# Determination of the share of Zr replaced by Hf that yields a prescribed lattice parameter a in La4Zr3O12 (R-3)

At which share of Zr replaced by Hf does the lattice parameter a of La4Zr3O12 (R-3) come to 5.8409 Å, within 0.0030 Å? This is determined below with MACE-MPA-0 in MACE. The settings considered here are restricted to 0, 33.3, 66.7 and 100 %.

Starting at 100 %, the calculation gives 5.8315 Å.

The first calculation used the setting at one end of the range and gave a value below the target. The search was accordingly restricted to the remaining side, where 66.7 % yielded 5.8474 Å.

The target of 5.8409 Å lies between the results for the neighbouring settings 66.7 % and 100 %, but neither result falls within the tolerance. The closest is 66.7 %, with 5.8474 Å. Linear interpolation between the two results places the target at about 80 %.